The question here is at which biaxial strain in the (001) plane the density of states at the Fermi level of TiNi (P4/nmm) reaches 1.214 states/eV per atom, within 0.020 states/eV per atom. We answer it with PBEsol calculations in VASP. We were able to run the calculations at 0, +1, +2 and +3 %, and at no other settings.

The initial setting is 0 %, and it gives 1.125 states/eV per atom. Since the value from the first run is too low and that run already used the end of the range, every remaining candidate lies on one side. The next candidate, +1 %, gives 1.184 states/eV per atom. The direction was right and the step too short. A run further on, at +2 %, gives 1.265 states/eV per atom. Between +1 % and +2 % the result passes the target of 1.214 states/eV per atom, but neither of these neighbouring settings lands within the tolerance. The best available result is 1.184 states/eV per atom, from +1 %. Linear interpolation places the target at roughly +1.4 %.